Using tblite with GFN1-xTB, we search for the share of Sn replaced by Ge at which the density of SiSn (zinc blende) equals 4.147 g/cm³ to within 0.040 g/cm³. For this question, results are available only for 0, 50, 75 and 100 %.

We begin at 75 %, which gives 3.886 g/cm³. This is too low, and a single run does not tell us which way to go, so we make a second run at 100 %. It gives 3.614 g/cm³.

If we draw a straight line through the last two results, it meets the target near 51 %. We therefore run at 50 %, the closest available setting, and obtain 4.119 g/cm³. Since this falls within the tolerance, the search ends after three runs.